The aim is to find the biaxial strain in the (001) plane at which the strain normal to the plane of YSc4InN6 (Amm2) reaches 1.257 %, within 0.300 %. Calculations with MACE-MPA-0 in MACE are used. Results can be obtained for -2.4, -1.2, +1.2 and +2.4 %, but not for intermediate or other settings.

At −2.4 %, the first run yields 2.881 %. The value so far is too high. Since a crystal that is stretched in a plane usually gets thinner across it, the next setting is −1.2 %, which gives 1.425 %. With the target of 1.257 % met within tolerance, no further run is needed. The search took two runs.